Which of 12 crystals that contain boron has a minimum optical phonon frequency of 69.0 cm⁻¹, within 4.0 cm⁻¹? Each candidate is calculated in turn. The calculations use PET-OMat-S in UPET 0.3.1.

The table below shows the bulk modulus for each candidate. These values come from earlier calculations.

| candidate | structure | bulk modulus (GPa) |
|---|---|---|
| Ga2BAsP2 | I-4m2 | 89.71 |
| Ag2B | Pnnm | 99.29 |
| GaBP2 | R3m | 104.37 |
| CrNiB8 | P2/m | 248.32 |
| ScPb3B3 | R3m | 46.24 |
| Cu2B2Te3S | C2 | 76.53 |
| B5Sb3As2 | Imm2 | 105.85 |
| GdCoAgB2 | I-4m2 | 144.61 |
| Al2BSbAs2 | P3m1 | 65.53 |
| B7Sb2As2P3 | R3m | 127.33 |
| Zr2CrB2 | P4/mbm | 170.81 |
| Cr6SiSnB | P-6 | 159.73 |

Among crystals that contain boron, a higher bulk modulus mostly goes with a higher minimum optical phonon frequency. Earlier results show this. The choice of candidate follows from it. First candidate: Zr2CrB2. The calculation gives 110.7 cm⁻¹. Too high. The next pick is B7Sb2As2P3, whose bulk modulus is lower, at 127.33 GPa. The result is 66.2 cm⁻¹. The match is found. The search ends here, after two runs.